The question is which of 11 films that contain boron has a minimum direct gap of 2.1 eV, within 0.1 eV. We calculate the minimum direct gap one candidate at a time with PBEsol in Quantum ESPRESSO 7.5.

Here is the mean nearest-neighbour distance of each candidate, taken from earlier calculations:

| candidate | crystal structure | film | mean nearest-neighbour distance (Å) |
|---|---|---|---|
| B5Sb2AsP2(11-20) | R3m | 6.9 Å | 2.00 |
| AlB2N3(100) | I-4m2 | 5.4 Å | 1.50 |
| VBS4(100) | I-4 | 5.1 Å | 1.98 |
| Al5B2N7(110) | – | 11 Å, B at the surface | 1.74 |
| ZrBN2Cl(100) | I-4m2 | 5.9 Å | 1.74 |
| Al3B5As2N10(11-20) | – | 7 Å, As at the surface | 1.61 |
| LaBC(100) | I4mm | 9.9 Å | 1.81 |
| GaCu2BSe4(100) | I-4 | 10.8 Å | 2.16 |
| BP(110) | zinc blende | 14.4 Å | 1.94 |
| AlGaBP3(010) | Imm2 | 3.6 Å | 2.10 |
| GaBSO2(010) | Ima2 | 18.0 Å | 1.66 |

Among films that contain boron, those with a larger mean nearest-neighbour distance mostly have a smaller minimum direct gap, judging by earlier results. That shapes which candidate we try. We start with GaBSO2(010). Its minimum direct gap is 1.2 eV. Too low. Next is AlB2N3(100), whose mean nearest-neighbour distance is smaller at 1.50 Å, and it gives 2.8 eV. Linear estimate from the last two results: a mean nearest-neighbour distance of about 1.57 Å. Among the candidates left, Al3B5As2N10(11-20) is closest (1.61 Å) and gives 2.0 eV. This crystal fits the requirement, which wraps up the search after three runs.